At which biaxial strain in the (001) plane does the volume per atom of YRh2 (cubic Laves) reach 17.20 Å³, within 0.02 Å³? This was determined by PBEsol calculations in ABINIT. Only the following settings can be computed: -2.25, -1.5, -0.75 and 0 %.

The value obtained at -0.75 %, the starting point, is 17.10 Å³. So far the value is too low. It is known that stretching a crystal usually gives it more volume. The search therefore continues with 0 %, and the result is 17.21 Å³. As this lies within the tolerance around the target value, 17.20 Å³, the search stops here after two runs. By interpolation between the calculated points, the value 17.20 Å³ corresponds to approximately -0.068 %.